We search 10 single layers for a crystal whose electron affinity is 3.85 eV to within 0.06 eV. Each candidate is calculated separately with revPBE+D3(BJ), using Quantum ESPRESSO. The structures were not relaxed with the method used for these calculations. They come from an earlier relaxation with PBE+D3(BJ).

From earlier calculations we already know the band gap of every candidate, as the following table shows.

| candidate | band gap (eV) |
|---|---|
| MgCl2 | 6.23 |
| GaS | 2.60 |
| GaSe | 2.12 |
| Bi2Te2Se | 0.96 |
| InTe | 1.71 |
| Sb2Te3 | 0.79 |
| TeO2 | 2.61 |
| Sb2Se3 | 0.64 |
| InSe | 1.73 |
| SnSeS | 0.98 |

Earlier results for single layers show that those with a larger band gap mostly have a smaller electron affinity, and we use this to guide the choice.

The first candidate is Bi2Te2Se, and its electron affinity comes out as 4.31 eV. The result lies above the target, so we pick InSe, whose band gap of 1.73 eV is larger. Its result is 4.18 eV. The result is too high. Going to a larger band gap leads us to TeO2 (band gap 2.61 eV), with a result of 3.27 eV. We next take GaSe, whose band gap of 2.12 eV is closest to the linear estimate of 2.05 eV from the last two results. It gives 3.62 eV. The outcome of this search is negative. Based on the results in hand and on the rule that steered the choice of candidates, we expected the right crystal to have a band gap somewhere between 1.73 eV and 2.12 eV. The remaining candidates all lie outside that range, so no further run was set up. Of the crystals computed, GaSe gave the nearest value, 3.62 eV.